# Biaxial strain in the (0001) plane required for a target density in Al2SeS (R3m)

This record addresses the following question: at which biaxial strain in the (0001) plane does the density of Al2SeS (R3m) reach 2.893 g/cm³, within 0.008 g/cm³? The answer is determined by calculations with PBE+D3(BJ) in VASP 6.6.1. The search is restricted to the computed settings, namely -1.2, 0, +1.2 and +2.4 %.

Starting at 0 %, the value obtained is 2.993 g/cm³.

As stretching a crystal usually lowers its density, and the value obtained so far was too high, the search continued with +2.4 %. The result was 2.894 g/cm³. This value lies within the tolerance of the target, and the search stops after two runs.